The search covers 12 crystals of space group Cm. The goal is a density within 0.400 g/cm³ of 6.201 g/cm³, computed with PET-OMat-S in UPET 0.3.1 for one candidate after another.

The mean atomic mass of each candidate is known in advance and given below.

| candidate | mean atomic mass (u) |
|---|---|
| Ti2NbAl8 | 36.77 |
| Ag4TeSeS4 | 76.63 |
| Al4As2PN | 37.84 |
| Ga4SbAsP2 | 67.19 |
| Hf3Ta3BC5 | 95.77 |
| Nb2W2Mo | 129.89 |
| B4SbN3 | 25.88 |
| Ge2Sb2Te4Se | 108.68 |
| MgZn5S6 | 45.30 |
| Al5Ru3Mo3 | 66.00 |
| SiSnPbC | 91.50 |
| Sn2Bi2Se5 | 116.69 |

In earlier results on crystals of space group Cm, the density was mostly higher for those with a higher mean atomic mass. This trend guides the choice.

The first calculation, for Hf3Ta3BC5, gives a density of 13.264 g/cm³. This is too high, so the next candidate has a lower mean atomic mass: B4SbN3, at 25.88 u. It gives 3.875 g/cm³. Drawing a straight line through the last two points gives a mean atomic mass of about 43.19 u for the target. MgZn5S6, with 45.30 u, is the nearest remaining candidate and gives 3.636 g/cm³. MgZn5S6 goes against the rule of thumb, since its result lies further from the target. The mean atomic mass alone does not decide the outcome. Since the value falls short of the target, we pick Ag4TeSeS4, with a higher mean atomic mass of 76.63 u. Its result is 6.273 g/cm³. This is the crystal the search was looking for. It took four runs.